# Crystals that contain zirconium screened for a target elastic constant C11

This search covers 11 crystals that contain zirconium. The goal is an elastic constant C11 of 500.62 GPa, within 10.00 GPa. Candidates are calculated one at a time with PBEsol in the unnamed code.

We start from known values. The table shows the mean nearest-neighbour distance of each candidate, taken from earlier calculations.

| candidate | structure | mean nearest-neighbour distance (Å) |
|---|---|---|
| ZrZn2 | cubic Laves | 2.7214 |
| Zr4Al2CN | P-3m1 | 2.4426 |
| Zr2RuSi | P6_3/mmc | 2.7091 |
| ZrTaNb2N4 | P-6m2 | 2.1926 |
| ZrHf2C2N | P-3m1 | 2.2753 |
| Zr2HfAlN4 | I-4m2 | 2.1340 |
| ZrTi2NbN4 | P4mm | 2.1033 |
| Zr2HfC | P6_3/mmc | 2.5168 |
| Ba3ZrHf2O9 | P-3m1 | 2.2525 |
| Zr2Hf2C | P4/mmm | 2.4482 |
| LaZrN2 | R-3m | 2.3580 |

We know something about crystals that contain zirconium from earlier results. When their mean nearest-neighbour distance rises, their elastic constant C11 mostly falls. So a candidate with a larger mean nearest-neighbour distance likely has a lower elastic constant C11. The first calculation is for Zr2HfC. It gives 270.24 GPa. Too low. We move to a smaller mean nearest-neighbour distance and choose Ba3ZrHf2O9 (2.2525 Å). The result is 299.34 GPa. The result is below the target. The next candidate should have a smaller mean nearest-neighbour distance. We take ZrTi2NbN4, whose mean nearest-neighbour distance is 2.1033 Å. It gives 504.91 GPa. The result is close enough to the target. This crystal is the answer.